# A crystal with a prescribed elastic constant C11 from among crystals of four elements

Among 12 crystals of four elements, I looked for one with an elastic constant C11 of 73.1 GPa within 10.0 GPa, calculating the elastic constant C11 with SevenNet-l3i5 in SevenNet for one candidate at a time.

Earlier calculations provide the formation energy for each of the candidates. These values are collected in the table below.

\begin{tabular}{lr}
\hline
candidate & formation energy (eV/atom) \\
\hline
MgCd2Se2S (I-4m2) & -0.833 \\
TiSiPb2O6 (P4/mmm) & -2.068 \\
ZrHf2TiN4 (I-4m2) & -1.746 \\
TaSi7Ge4C4 (P3m1) & 0.194 \\
AlCuIrRu (P4mm) & -0.176 \\
TaNbAg2O6 (R-3) & -1.871 \\
MgCdPb2As4 (I-4) & -0.072 \\
SrCoNiAs2 (I-4m2) & -0.641 \\
Mg2Zn5SeS6 (R3m) & -0.947 \\
ZnCd5Se3S3 (P3m1) & -0.625 \\
ZrHfCO (P3m1) & -1.734 \\
LaScTa2O8 (I-4) & -3.135 \\
\hline
\end{tabular}

The choice of candidates was guided by earlier results for crystals of four elements, in which a higher formation energy was mostly accompanied by a lower elastic constant C11. The search opened with TaNbAg2O6, which yielded 254.9 GPa. That is too high. Moving to a higher formation energy, I calculated ZnCd5Se3S3, whose formation energy is -0.625 eV/atom, and found 68.3 GPa. This crystal is therefore the one I was looking for.